The task is to find, among 15 crystals of three elements, a crystal whose Young's modulus is 111.8 GPa, with a tolerance of 10.0 GPa. Each candidate is calculated in turn using SevenNet-0 in SevenNet 0.13.0. Each candidate's mean nearest-neighbour distance, known from earlier work of this kind, is given in the table that follows.

```
candidate          mean nearest-neighbour distance (Å)
VWN2 (Imm2)                                       2.10
V5CrSi2 (P-4m2)                                   2.38
YSc7N8 (Cmmm)                                     2.25
Sn3PbS4 (Pm-3m)                                   2.94
CuAg2Sn (Pmn2_1)                                  2.85
ScGa3O6 (R3)                                      1.96
SiGeSn2 (Pm)                                      2.55
TaRuO4 (Pmmm)                                     2.00
La2CdS4 (spinel)                                  2.72
Nd2CuS4 (I4/mmm)                                  2.53
Fe2CoNi (Cm)                                      2.44
ScNiGe (P-62m)                                    2.58
Ti6AlN7 (C2/m)                                    2.08
Al4Ni3Ag (P4/mmm)                                 2.51
NiCuRh (P3m1)                                     2.54
```

Within crystals of three elements, earlier calculations suggest that a larger mean nearest-neighbour distance usually comes with a lower Young's modulus. That tendency guides which candidate is tried next.

The first candidate is NiCuRh, whose Young's modulus comes out as 171.7 GPa.

Since the value exceeds the target, the next candidate should have a larger mean nearest-neighbour distance. This is ScNiGe, at 2.58 Å, which yields 103.3 GPa.

The result fits the target, so this is the crystal in question. In all, two runs were made.